## The longitudinal speed of sound of crystals of space group P4mm that contain nitrogen: selection of a crystal with the wanted value

The search covers 11 crystals of space group P4mm that contain nitrogen, with a target longitudinal speed of sound of 5.6 km/s and a tolerance of 0.1 km/s. Calculations are made with PET-OMat-S in UPET 0.3.1, one candidate at a time. The mean nearest-neighbour distance of each candidate is known from earlier calculations and is listed below.

| candidate | mean nearest-neighbour distance (Å) |
|---|---|
| Nb2Cr2CN | 2.04 |
| TiNbCr2N2 | 2.04 |
| Ti2TaWN2 | 2.19 |
| NbCr2WN2 | 2.07 |
| HfTaNb2N4 | 2.22 |
| HfCrW2N2 | 2.14 |
| ScAl2GaN4 | 2.02 |
| Cr2WMoN2 | 2.05 |
| Ta3Cr3N4 | 2.06 |
| Nb2CrMoN2 | 2.12 |
| Hf2CrWN2 | 2.17 |

The choice is guided by a trend seen in earlier results for crystals of space group P4mm that contain nitrogen: as the mean nearest-neighbour distance rises, the longitudinal speed of sound mostly falls.

The first candidate is TiNbCr2N2, with a longitudinal speed of sound of 8.1 km/s. This is too high, so a crystal with a larger mean nearest-neighbour distance is taken next: Ti2TaWN2, with 2.19 Å. It gives 5.6 km/s. This matches 5.6 km/s within the tolerance, so the search is concluded with this crystal.